Problem: which of 11 crystals of space group P3m1 that contain carbon has a maximum zone-centre phonon frequency without LO shift of 855.74 cm⁻¹, within 20.00 cm⁻¹? The maximum zone-centre phonon frequency without LO shift is calculated for one candidate at a time with MACE-MPA-0 in MACE 0.3.16. Earlier calculations give the following values of mean nearest-neighbour distance for the candidates.

| candidate | mean nearest-neighbour distance (Å) |
|---|---|
| Ge3Sn5C4 | 2.1651 |
| TaGaGeC | 2.2192 |
| EuZn2SeC | 2.3131 |
| NbGaGeC | 2.2143 |
| NbSi5C6 | 1.9192 |
| SiSn3C2 | 2.1669 |
| Si3C13 | 1.6460 |
| ZrSi3Ge2C2 | 2.1478 |
| VGaGeC | 2.1518 |
| Si4GeC | 2.1509 |
| CdSiTeC | 2.1223 |

Among crystals of space group P3m1 that contain carbon, earlier results show that the maximum zone-centre phonon frequency without LO shift is mostly lower where the mean nearest-neighbour distance is larger. This rule guides the search.

For ZrSi3Ge2C2, the first candidate, the result is 777.00 cm⁻¹.

To bring the value up, the next candidate has a smaller mean nearest-neighbour distance: CdSiTeC (2.1223 Å). It returns 650.14 cm⁻¹.

Contrary to expectation, CdSiTeC takes us further from the target, a sign that mean nearest-neighbour distance is not all that counts. We continue searching. As the value falls short of the target, the next candidate should have a smaller mean nearest-neighbour distance. This is NbSi5C6, at 1.9192 Å, which gives 854.06 cm⁻¹.

Since this crystal meets the target, the search is complete after three runs.